One of 14 crystals of space group Cm is to be found whose maximum zone-centre phonon frequency without LO shift is 446.2 cm⁻¹, to within 20.0 cm⁻¹. MACE-MPA-0 calculations in MACE 0.3.16 treat one candidate at a time.

The volume per atom of each candidate is known from earlier calculations and listed below.

\begin{tabular}{lr}
\hline
candidate & volume per atom (Å³) \\
\hline
ScBSb2 & 21.786 \\
NbGa2SbO8 & 12.931 \\
Sc3InO6 & 12.688 \\
Al5As4P & 22.811 \\
Co2Pt5IrSi8 & 14.306 \\
Ga3AlAs4 & 23.669 \\
CaZrO3 & 13.499 \\
In6Sb3As2P & 26.863 \\
TaW2Si4Ge2 & 14.319 \\
Ta5NbN3 & 13.607 \\
ZnCdCu2O4 & 13.090 \\
YAl4InN6 & 12.609 \\
Zn2CdTe2O & 23.924 \\
AlIn5As6 & 28.523 \\
\hline
\end{tabular}

Earlier results for crystals of space group Cm show that those with a larger volume per atom mostly have a lower maximum zone-centre phonon frequency without LO shift. This guides the choice. CaZrO3 is calculated first and gives 697.1 cm⁻¹. The result is above the target. A larger volume per atom is needed, so ScBSb2 (21.786 Å³) comes next and gives 733.0 cm⁻¹. Against the rule of thumb, the result for ScBSb2 lies further from the target. Volume per atom alone does not decide the outcome, and the search goes on. Since the value is too high, the next candidate has a larger volume per atom: In6Sb3As2P, with 26.863 Å³. Result: 249.0 cm⁻¹. The last two results give a linear estimate of about 24.794 Å³ for the volume per atom. Among the rest, Zn2CdTe2O (23.924 Å³) is nearest. It gives 438.1 cm⁻¹. This crystal meets the target 446.2 cm⁻¹, and the search ends.